**Strain along [001] under uniaxial stress as a handle on the mean nearest-neighbour distance of Ni2Pt2Si3Ge (Pm)**

Which strain along [001] under uniaxial stress gives Ni2Pt2Si3Ge (Pm) a mean nearest-neighbour distance of 2.3675 Å, within 0.0008 Å? Calculations with PET-OMat-S in UPET 0.3.1 will tell us. Before guessing, remember that the setting can only be 0, +1.2, +2.4 and +3.6 %, because those are the runs we are able to do.

Our first run is at 0 %, and it returns 2.3652 Å. We are too low at this point. The physics helps here: stretching a crystal usually moves its atoms apart. So we move to +2.4 %, and that gives 2.3728 Å. Put a straight line through the last two results and it crosses the target around +0.7 %. The closest setting on offer is +1.2 %, which gives 2.3691 Å. Here the target, 2.3675 Å, is bracketed by 0 % and +1.2 %, and there is nothing available in between. Neither result is close enough. +1.2 % comes nearest, at 2.3691 Å. Interpolating linearly, the target would sit at roughly +0.7 %.